## Which of the crystals of three elements has the wanted net spin moment per atom

Among 16 crystals of three elements, we look for one with a net spin moment per atom of 1.17 μB, to within 0.05 μB. Each candidate is calculated in turn with vdW-DF-C09, using SIESTA.

The following table lists the mean nearest-neighbour distance for each candidate, taken from earlier calculations.

```
candidate          mean nearest-neighbour distance (Å)
CrCdO2 (P4/mmm)                                   2.08
TiAlAg6 (Pmm2)                                    2.80
KCrF3 (I4/mcm)                                    2.22
Mn3Fe3Sn2 (P-6m2)                                 2.50
MgMn2O4 (Cmcm)                                    1.93
CoPtF6 (R-3)                                      1.98
VMoO5 (Amm2)                                      1.86
LuMnRh2 (Heusler)                                 2.74
Co2NiRh (Pmm2)                                    2.49
FeSnS3 (R3m)                                      2.42
MnAlNi2 (Heusler)                                 2.48
VWO4 (P-6m2)                                      1.99
Co2NiIr (Pmm2)                                    2.50
Mg3VO4 (Pm-3m)                                    2.12
VCrS4 (P-6m2)                                     2.32
FeCoF4 (Cmmm)                                     1.99
```

Earlier results for crystals of three elements show that those with a larger mean nearest-neighbour distance mostly have a larger net spin moment per atom, and this guides the choice.

For MnAlNi2, the first candidate, the net spin moment per atom is 1.00 μB. That is too low, so we turn to a crystal with a larger mean nearest-neighbour distance: Mn3Fe3Sn2, whose mean nearest-neighbour distance is 2.50 Å. It gives 1.39 μB. The result exceeds the target. Next comes Co2NiRh, with a smaller mean nearest-neighbour distance of 2.49 Å, and it gives 1.16 μB. The search is complete after three runs, since this crystal meets the requirement.